For Si5Ge (P3m1), runs with Tersoff in LAMMPS search for the pressure that brings the lattice parameter c to 18.7241 Å, within 0.0100 Å. Runs are possible only at 0, 1, 2, 3 and 4 GPa.

First run: 0 GPa, giving 18.9356 Å. It is known that pressure usually shortens the lattice parameters. With the current value too high, that points to 1 GPa, and the run there gives 18.8700 Å. From the last two results, a straight line suggests roughly 3.2 GPa. The nearest choice is 3 GPa, which gives 18.7465 Å. That step went the right way but not far enough, so 4 GPa is next. It gives 18.6887 Å. Between 3 GPa and 4 GPa lies the target, 18.7241 Å, but neither of these neighbouring settings comes within the tolerance. 3 GPa gives the closest result, 18.7465 Å. Interpolating linearly between the two results gives an estimate of about 3.4 GPa.

All runs described above are listed below in the order in which they were made.

| pressure (GPa) | c (Å) |
|---|---|
| 0 | 18.9356 |
| 1 | 18.8700 |
| 3 | 18.7465 |
| 4 | 18.6887 |